For LaI (NiAs type), which strain along [0001] under uniaxial stress gives a Fermi velocity of 4.01 ×10⁵ m/s within 0.01 ×10⁵ m/s? Calculations with RPBE+D3 in GPAW answer this. Structures were not relaxed in these runs. They had been relaxed earlier with PBEsol. Runs are possible at -2.4, -1.2, 0 and +1.2 % only.

Run 1 at 0 % gives 3.85 ×10⁵ m/s.

The value is below target. To find the direction, we run at +1.2 %. Result: 3.78 ×10⁵ m/s.

A linear estimate puts the target near -2.7 %. The run at -2.4 %, the nearest available, gives 4.00 ×10⁵ m/s.

The result is close enough to 4.01 ×10⁵ m/s. The search ends here, after three runs.